Which of the 15 crystals of space group Cm has a band gap of 3.617 eV? A result within 0.100 eV is accepted, and the band gap is obtained for each candidate separately from G0W0@PBEsol calculations in VASP 6.6.1. Before the values were computed, the structures were relaxed with PBE.

The following table gives the known mean atomic mass of every candidate.

\begin{tabular}{lr}
\hline
candidate & mean atomic mass (u) \\
\hline
NaLaZr2O6 & 44.0 \\
AlIn2As2P & 72.9 \\
Sc2AlInN4 & 36.0 \\
ScInN2 & 46.9 \\
GaAlN2 & 31.2 \\
Al2GaInO6 & 33.5 \\
Al4SbAs2P & 51.3 \\
YSc2AlN4 & 32.7 \\
MgZn3O4 & 35.6 \\
YGa4InN6 & 47.2 \\
YScGa4N6 & 41.4 \\
SiGe & 50.4 \\
AlGa3O6 & 33.2 \\
YAlGa4N6 & 39.9 \\
AlGaIn2P4 & 56.3 \\
\hline
\end{tabular}

Among crystals of space group Cm, a higher mean atomic mass has mostly been found to go with a smaller band gap. The choice of candidates is guided accordingly.

The first candidate is AlGaIn2P4, and its band gap is found to be 1.766 eV. Since the result falls short of the target, the next candidate should have a lower mean atomic mass. YScGa4N6 is chosen (41.4 u), and 3.555 eV is obtained. This crystal meets the target within the tolerance, and no further candidates are examined after two runs.